The density of Al3NiAg (P3m1) as a function of biaxial strain in the (0001) plane

The question for Al3NiAg (P3m1) is which biaxial strain in the (0001) plane puts its density at 5.166 g/cm³, allowing 0.010 g/cm³ either way. We find out with PBE calculations in GPAW. Only the settings 0, +1.2, +2.4 and +3.6 % were available for the calculations.

We start at +3.6 %, which gives 4.882 g/cm³. The value so far is too low. Since stretching a crystal usually lowers its density, the next setting should lie on the side that corrects this, so we try +2.4 %, which gives 4.978 g/cm³. A linear estimate from the last two runs puts the target near 0.0 %, so we run at 0 %, the closest setting available, and get 5.170 g/cm³. The result is within the tolerance, so the search is complete after three runs in total.